The question here concerns BN (single layer): for what biaxial strain in its plane is its ionisation energy equal to 5.916 eV, within 0.005 eV? I address it with MS2, as implemented in VASP. The available data are limited to the settings 0, +0.75, +1.5 and +2.25 %.

At +1.5 %, the starting point, the result is 5.950 eV. That is too high, but from one point alone I cannot tell which direction lowers it. I therefore tried +2.25 % and obtained 5.979 eV.

From the last two runs, a linear estimate puts the target at roughly +0.62 %. At +0.75 %, the nearest available setting, the result is 5.918 eV. The result falls within the tolerance, and three runs were enough to reach it.